I was looking for one among 8 crystals that contain fluorine with a minimum direct gap of 4.766 eV, to within 0.200 eV. Each candidate was calculated in turn in FLEUR using LDA. The structures were not relaxed in these runs, as that had already been done with PBE.

The table below gives the known mean atomic mass of each candidate.

<table>
<tr><th>candidate</th><th>structure</th><th>mean atomic mass (u)</th></tr>
<tr><td>CsNaF2</td><td>P4/mmm</td><td>48.47</td></tr>
<tr><td>ScAuF4</td><td>R-3m</td><td>52.99</td></tr>
<tr><td>RbF</td><td>P6_3/mmc</td><td>52.23</td></tr>
<tr><td>BaPbI2F2</td><td>R-3m</td><td>106.05</td></tr>
<tr><td>CaF2</td><td>fluorite</td><td>26.02</td></tr>
<tr><td>MgF2</td><td>rutile</td><td>20.77</td></tr>
<tr><td>CsPbF3</td><td>I4/mcm</td><td>79.42</td></tr>
<tr><td>InHF2</td><td>P4/mmm</td><td>38.46</td></tr>
</table>

Earlier results for crystals that contain fluorine showed that those with a higher mean atomic mass mostly had a smaller minimum direct gap, so I used that to guide the choice. My first pick was CsPbF3, with a result of 2.942 eV. Too low, so I moved to a lower mean atomic mass and tried RbF, whose mean atomic mass is 52.23 u. The result was 4.634 eV. With this crystal inside the tolerance, the search was complete after two runs.